The question: at which pressure does the lattice parameter c of Ti3NbSi2Ge2 (Pmmm) reach 7.4588 Å, within 0.0040 Å? We answer it with r2SCAN calculations in GPAW 26.7.0. Runs are possible only at 0, 4, 8 and 16 GPa.

We start at 16 GPa. The result is 7.4346 Å. We try 4 GPa next, because the value is too low and pressure usually shortens the lattice parameters. The run gives 7.4751 Å. The linear estimate from the last two runs is about 8.8 GPa. We take 8 GPa, the closest available setting. The result is 7.4566 Å. This meets the target of 7.4588 Å. The search took three runs.